Tuning the lattice parameter c of HfTi2NbSi4 (Pmmm) by pressure

Calculations with PET-OMAD-S, run in UPET 0.3.1, were set up to find the pressure at which the lattice parameter c of HfTi2NbSi4 (Pmmm) reached 7.5398 Å, give or take 0.0050 Å. Only a fixed set of settings was available for the simulations: 0, 2.5, 5 and 7.5 GPa.

A first calculation at 0 GPa yielded 7.6304 Å. With the current value too high, the search drew on a basic fact: pressure usually shortens the lattice parameters. Following it, the next run was made at 2.5 GPa and gave 7.5962 Å. Drawing a straight line through the two latest results suggested about 6.6 GPa. The nearest setting, 7.5 GPa, gave 7.5384 Å. The value was within the tolerance of the target, which ended the search after three runs.